We want to find the pressure at which Zn3SO2 (Imm2) has a band gap of 0.62 eV, give or take 0.01 eV. To get there, we run PBEsol in VASP. The geometries come from an earlier relaxation with PBE. Keep in mind that the choices are 0, 3, 6 and 12 GPa. We can't do a run at any other setting.

Our first run is at 0 GPa, and it comes out at 0.36 eV. Too low on the first try, and that was at the end of the range, so there is nothing further in that direction. We go to 6 GPa, which comes out at 0.48 eV. From a straight line through the last two runs, the target should be around 13.0 GPa. We run at 12 GPa, the nearest available setting, and get 0.62 eV. That's within the tolerance of the target, so we can stop here.

Here are all the runs from above, in the order we did them.

```
pressure (GPa)  band gap (eV)
0                        0.36
6                        0.48
12                       0.62
```